# Screening of crystals that contain rhenium for a target mean nearest-neighbour distance

Among 12 crystals that contain rhenium, a crystal with a mean nearest-neighbour distance of 2.5926 Å, within 0.0100 Å, is sought. Candidates are calculated one after the other with rev-vdW-DF2 in Quantum ESPRESSO.

The mean atomic mass of each candidate is already known and is listed below.

\begin{tabular}{lr}
\hline
candidate & mean atomic mass (u) \\
\hline
ReMoS4 (P-6m2) & 68.4 \\
Re4Te5SeS2 (P3m1) & 127.2 \\
NbReW2Se8 (Pmm2) & 106.5 \\
ReMoSn2Se8 (P3m1) & 95.9 \\
Re2Te2SeS (P3m1) & 123.1 \\
Ta3ReS8 (P-6m2) & 82.1 \\
ReMoS4 (Cm) & 68.4 \\
Ta2NbReS8 (P3m1) & 74.8 \\
ReMo3Te4S4 (Pm) & 92.7 \\
Re3WTe7S (Pm) & 139.0 \\
TiReMo2S8 (P-6m2) & 56.9 \\
V2ReWS8 (Pmm2) & 60.7 \\
\hline
\end{tabular}

In choosing candidates, use is made of earlier results for crystals that contain rhenium, in which a larger mean nearest-neighbour distance was mostly found where the mean atomic mass was higher.

1. A first calculation was made for Re2Te2SeS, giving 2.5770 Å.
2. To bring the result up, a candidate with a higher mean atomic mass is needed. The next calculation is for Re4Te5SeS2, with a mean atomic mass of 127.2 u, and gives 2.5881 Å.

This is the crystal that was looked for, and no further candidates are examined. In total, two runs were required.